## Mean nearest-neighbour distance of Co6Cu5Ru3 (P3m1) as a function of strain along [0001] under uniaxial stress

Problem: at which strain along [0001] under uniaxial stress does the mean nearest-neighbour distance of Co6Cu5Ru3 (P3m1) reach 2.5235 Å, within 0.0010 Å? Calculations with PET-OMat-S in UPET answer this. The calculations are restricted to the settings -1, -0.5, 0, +0.5 and +1 %.

First run: 0 %, result 2.5162 Å.

The value so far is too low. Since stretching a crystal usually moves its atoms apart, the next run uses +1 %. It gives 2.5284 Å.

Fitting a straight line to the last two runs gives roughly +0.60 %. The closest setting is +0.5 %, where the value is 2.5229 Å.

This meets the target: at +0.5 %, the value is 2.5229 Å. The search took three runs.

All runs are summarised below, in the order of execution.

```
strain (%),mean nearest-neighbour distance (Å)
0,2.5162
1,2.5284
0.5,2.5229
```